At which biaxial strain in the (0001) plane does the strain normal to the plane of Sr3HfTi2O9 (P-3m1) come to -0.9 %, within 0.2 %? Calculations with MACE-MPA-0 in MACE are used to answer this. Runs are possible at -3, -1.5, +1.5 and +3 % only, so the answer has to be one of these settings.

Starting at -3 %, the calculation gives 2.4 %. The value so far is too high. Since a crystal that is stretched in a plane usually gets thinner across it, the next setting is -1.5 %, which gives 1.1 %. The last two runs, joined by a straight line, point to about +0.8 %. The run is made at +1.5 %, the nearest available setting, with a result of -1.0 %. Here the target of -0.9 % is met within the tolerance, after three runs in total.